### The maximum zone-centre phonon frequency without LO shift of crystals that contain carbon: a screening study

We search 10 crystals that contain carbon for a crystal whose maximum zone-centre phonon frequency without LO shift is 843 cm⁻¹ to within 20 cm⁻¹. Each candidate is calculated separately with GFN1-xTB, using tblite.

From earlier calculations we already know the mean nearest-neighbour distance of every candidate, as the following table shows.

| candidate | structure | mean nearest-neighbour distance (Å) |
|---|---|---|
| Ge2C | P-3m1 | 2.09 |
| Ge7C5 | R3 | 1.88 |
| SnC7 | P3m1 | 1.62 |
| Ge5Sn2C | R3m | 2.35 |
| Si4Ge4SnC | R3m | 2.36 |
| Si6Ge3Sn2C5 | P3m1 | 2.07 |
| Ge7Sn8C | F-43m | 2.49 |
| SiC | Pmma | 1.79 |
| V4C3O | Cmmm | 2.06 |
| ZrSi3C4 | P3m1 | 1.96 |

For crystals that contain carbon, earlier results suggest that the maximum zone-centre phonon frequency without LO shift is mostly lower where the mean nearest-neighbour distance is larger. We use this as a guide. We start with Ge5Sn2C, which gives 592 cm⁻¹. The value is too low. Ge2C, whose mean nearest-neighbour distance is smaller at 2.09 Å, comes next and gives 553 cm⁻¹. Ge2C does not follow the rule of thumb, since its result lies further from the target. So the mean nearest-neighbour distance is not all that counts, and the search continues. Since the result is below the target, the next candidate should have a smaller mean nearest-neighbour distance. We choose SiC (1.79 Å), which gives 1036 cm⁻¹. We next take Ge7C5, whose mean nearest-neighbour distance of 1.88 Å is closest to the linear estimate of 1.91 Å from the last two results. It gives 852 cm⁻¹. With this result inside the tolerance, the search stops here, after four runs.